Problem: among 12 crystals of space group Cm, find one with a bulk modulus within 7.00 GPa of 56.95 GPa. Method: PET-OMat-S, in UPET, calculating one candidate after another.

From earlier calculations we already know the volume per atom of every candidate. These values are collected in the following table.

| candidate | volume per atom (Å³) |
|---|---|
| Al2In3As4P | 26.3 |
| NiPt3Si4 | 14.5 |
| AlInB6N8 | 8.3 |
| ZrTi2Nb2N5 | 10.7 |
| Al5Sb3AsP | 26.7 |
| AlB6Sb7 | 19.8 |
| Fe2NiPdB2 | 9.8 |
| HfW2SnN4O4 | 14.2 |
| Ti2VCr2N5 | 9.1 |
| CrFeOs2Sb6As2 | 20.4 |
| Si8Ge5C3 | 17.0 |
| Ge2PbTe2Se | 29.7 |

We can be guided by a trend seen before in crystals of space group Cm: those with a larger volume per atom mostly have a lower bulk modulus.

For the first candidate, CrFeOs2Sb6As2, we obtain a bulk modulus of 108.39 GPa.

We are above the target, so we move to Al2In3As4P, with a larger volume per atom of 26.3 Å³. Its result is 56.93 GPa.

The result fits the target of 56.95 GPa, so this is the crystal we wanted. In all, the search took two runs.